A target volume per atom for GaN (wurtzite) and the strain along [0001] under uniaxial stress that yields it

The volume per atom of GaN (wurtzite) depends on the strain along [0001] under uniaxial stress. We look for the strain along [0001] under uniaxial stress that gives 11.170 Å³, within 0.020 Å³. For this we run PBEsol calculations in VASP. Only a fixed set of settings is available. These are -3.6, -2.4, -1.2 and 0 %.

We begin with 0 %. This gives 11.359 Å³.
So far the result is too high. Since stretching a crystal usually gives it more volume, we move to -1.2 %. The result is 11.277 Å³.
A straight line through the last two runs reaches the target at about -2.8 %. The nearest available setting is -2.4 %. It gives 11.198 Å³.
The last step went the right way but not far enough. So we go further, to -3.6 %. It gives 11.123 Å³.
The target, 11.170 Å³, falls between the results for -3.6 % and -2.4 %. No setting lies between these two. Neither result is close enough. The best available is -2.4 %, which gives 11.198 Å³. Linear interpolation puts the target at about -2.8 %.

Here are all of these runs in one table. The first row is the earliest run.

| strain (%) | volume per atom (Å³) |
|---|---|
| 0 | 11.359 |
| -1.2 | 11.277 |
| -2.4 | 11.198 |
| -3.6 | 11.123 |